## Search over biaxial strain in the (0001) plane for a target volume per atom in ZnCdSeS (P3m1)

Using LAMMPS with Stillinger-Weber, we locate the biaxial strain in the (0001) plane at which ZnCdSeS (P3m1) reaches a volume per atom of 23.5 Å³ to within 0.1 Å³. The available settings are limited to -1, 0, +1 and +2 %.

A first run at 0 % gives a value of 23.8 Å³.

We know that stretching a crystal usually gives it more volume. As the present value is too high, the search continues with −1 % and obtains 23.5 Å³.

This satisfies the tolerance, and the search concludes.